This search uses LDA in Quantum ESPRESSO to find out at which biaxial strain in the (001) plane the volume per atom of LaAlO3 (cubic perovskite) comes to 10.349 Å³, within 0.030 Å³. For this, the options are -2, -1, 0, +1 and +2 %, with nothing outside that list.

At 0 %, the first result is 10.489 Å³. So far the result is too high, and stretching a crystal usually gives it more volume. That points to -2 %, and the run there gives 10.225 Å³. A linear estimate from the last two runs points to about -1.1 %. The closest setting we can use is -1 %, and it gives 10.356 Å³. That falls within tolerance, which finishes the search in three runs.